The question is which of 8 crystals of three elements has a minimum direct gap of 2.5 eV, within 0.1 eV. I calculated the minimum direct gap for one candidate at a time, with PBE0 in VASP. The geometries come from an earlier relaxation with PBE. That is not the method behind the values here. Each candidate's mean atomic mass is already available. I list them below.

| candidate | mean atomic mass (u) |
|---|---|
| AlIn2P3 (P3m1) | 58 |
| SiGeO4 (P2_1) | 27 |
| Al5AuS8 (F-43m) | 42 |
| SiGeO4 (P2_1/c) | 27 |
| Zn4CdS5 (R3m) | 53 |
| SnSO5 (Pnma) | 33 |
| Cd4HgS5 (I-4m2) | 81 |
| YGaN2 (P-4m2) | 47 |

Earlier results for crystals of three elements show that those with a higher mean atomic mass mostly have a smaller minimum direct gap. I used that to choose among the candidates.

Zn4CdS5 came first. Its minimum direct gap is 3.3 eV. The result is above the target. I moved to a crystal with a higher mean atomic mass, AlIn2P3 with 58 u. It comes out at 2.5 eV. That settles it, after two runs in total.